# The Fermi velocity of crystals with the bcc structure and the choice of one crystal to match a target

Out of 8 crystals with the bcc structure, the aim was to find one with a Fermi velocity of 13.8 ×10⁵ m/s, allowing 0.2 ×10⁵ m/s. Candidates were calculated one after another with r2SCAN+D3(BJ) in VASP. Each candidate's volume per atom had been calculated earlier. The values were as follows.

```
candidate  volume per atom (Å³)
Li                       20.267
Sb                       26.241
Pb                       30.194
Ca                       42.457
Ag                       17.014
K                        74.135
Bi                       30.306
Al                       15.790
```

Among crystals with the bcc structure, earlier results showed that the Fermi velocity was mostly lower where the volume per atom was larger. The search followed this trend.

We began with Al and obtained 16.7 ×10⁵ m/s. The last value exceeded the target, so Pb, with its larger volume per atom of 30.194 Å³, was calculated next, giving 13.9 ×10⁵ m/s. This crystal fell within the tolerance, so the search was complete after two runs.